At which pressure does HgSiN2 (P3m1) have a lattice parameter a of 3.09 Å, within 0.01 Å? This is determined with PBE calculations in the unnamed plane-wave code. Calculations can be set up at 0, 2.5, 5, 7.5 and 10 GPa and at no other settings.

At 0 GPa, the result is 3.13 Å. The value is too high. Since pressure usually shortens the lattice parameters, the next run uses 2.5 GPa, which gives 3.11 Å. A straight-line estimate gives about 5.0 GPa. The nearest setting, 5 GPa, yields 3.09 Å. The result lies within the tolerance, and no further runs are needed.